This page tracks a search among 8 crystals that contain gallium. The goal is a maximum zone-centre phonon frequency without LO shift of 358.2 cm⁻¹, give or take 10.0 cm⁻¹. Candidates are calculated one by one with PBEsol in the unnamed plane-wave code. Earlier calculations give the mean nearest-neighbour distance of each candidate. The table below lists them.

```json
[
  {"candidate": "HfTiGa2As2 (C2)", "mean nearest-neighbour distance (Å)": 2.6669},
  {"candidate": "GaIn3As4 (Cm)", "mean nearest-neighbour distance (Å)": 2.5434},
  {"candidate": "Sr4AlGa3Si4H4 (P3m1)", "mean nearest-neighbour distance (Å)": 2.1006},
  {"candidate": "GaIn6P7 (R3m)", "mean nearest-neighbour distance (Å)": 2.5018},
  {"candidate": "SrAl2Ga2 (P-3m1)", "mean nearest-neighbour distance (Å)": 2.7162},
  {"candidate": "GaInAsN (Pmc2_1)", "mean nearest-neighbour distance (Å)": 2.1404},
  {"candidate": "Al3GaInAs5 (R3m)", "mean nearest-neighbour distance (Å)": 2.4678},
  {"candidate": "Al3Ga2InSb6 (Pm)", "mean nearest-neighbour distance (Å)": 2.6641}
]
```

For crystals that contain gallium, earlier results link mean nearest-neighbour distance and maximum zone-centre phonon frequency without LO shift. As the mean nearest-neighbour distance rises, the maximum zone-centre phonon frequency without LO shift usually falls. The choice follows that link. We start with Al3GaInAs5. The result is 374.2 cm⁻¹. Since the value is too high, we look for a larger mean nearest-neighbour distance. GaIn6P7 has 2.5018 Å. It gives 356.8 cm⁻¹. This crystal meets the target of 358.2 cm⁻¹ within the tolerance. We stop here, after two runs.